At which pressure does the lattice parameter a of Fe2SiSn (P-6m2) reach 5.0300 Å, within 0.0040 Å? This is answered by calculations with PBEsol in GPAW. Calculations are available only at the following settings: 0, 3, 6 and 9 GPa.

Run 1 is made at 0 GPa. It gives 5.1023 Å. Because pressure usually shortens the lattice parameters, a result that is too high tells us which side to search next. The protocol takes 3 GPa and obtains 5.0776 Å.

From the last two results a linear estimate of 8.8 GPa follows. The nearest available setting to this is 9 GPa, which gives 5.0319 Å. The result lies close enough to the target of 5.0300 Å, and the search stops after three runs.